## Matching a chosen defect formation energy within zinc vacancies

Which of 10 zinc vacancies has a defect formation energy of 2.1 eV, to within 0.1 eV? The defect formation energy is calculated with PBEsol in Quantum ESPRESSO, one candidate at a time. Earlier calculations give the outward shift of the neighbours of each candidate, as listed below.

```
candidate	crystal structure	defect	mean outward shift of neighbours (Å)
ZnSnN2	R3m	Zn vacancy, cell of 27 atoms	0.177
MgZn3O4	Pm	Zn vacancy (site 2 of 3), cell of 31 atoms	0.194
Zn2SeS	P3m1	Zn vacancy (next to 3 S and 1 Se), +3% biaxial strain in the (0001) plane, cell of 35 atoms	0.034
ZnO	Imm2	Zn vacancy, −4.5% biaxial strain in the (110) plane, cell of 31 atoms	0.082
ZnAl2O4	spinel	Zn vacancy, cell of 27 atoms	0.089
ZnCdSe2	R3m	Zn vacancy, cell of 27 atoms	-0.082
ZnSiAs2	I2_12_12_1	Zn vacancy, −1% biaxial strain in the (100) plane, cell of 31 atoms	-0.260
Zn5CdO6	R3	Zn vacancy (site 1 of 3), cell of 23 atoms	0.242
MgZn5O6	R3	Zn vacancy (site 3 of 3), cell of 23 atoms	0.287
ZnS	R3m	Zn vacancy (site 5 of 5), cell of 39 atoms	-0.070
```

Earlier results suggest a rule for zinc vacancies. Those with a larger outward shift of the neighbours mostly show a higher defect formation energy, and the next candidate is picked accordingly. Starting with the Zn vacancy in ZnCdSe2, the result is 3.2 eV. Above the target, so the search moves to a smaller outward shift of the neighbours. The Zn vacancy in ZnSiAs2, with -0.260 Å, gives 2.0 eV. The crystal matches the target of 2.1 eV, so no further crystals need checking.